Setting the mean nearest-neighbour distance of BP (wurtzite) through the thickness of a film with (10-10) faces

Calculations with SevenNet-0+D3(BJ) in SevenNet are used to find at which thickness of a film with (10-10) faces the mean nearest-neighbour distance of BP (wurtzite) comes to 1.9214 Å, within 0.0010 Å. The choice of setting is limited to 8.3, 11.1, 13.9 and 16.6 Å.

At 16.6 Å, the first run gives 1.9251 Å. The search started at an end of the range. That result is too high. The remaining settings all lie on one side. We run 11.1 Å next and obtain 1.9134 Å.

The target lies between the results at 11.1 Å and 16.6 Å. The next run is at 13.9 Å, between the two. It gives 1.9208 Å. This value is within the tolerance of the target. The search took three runs in total.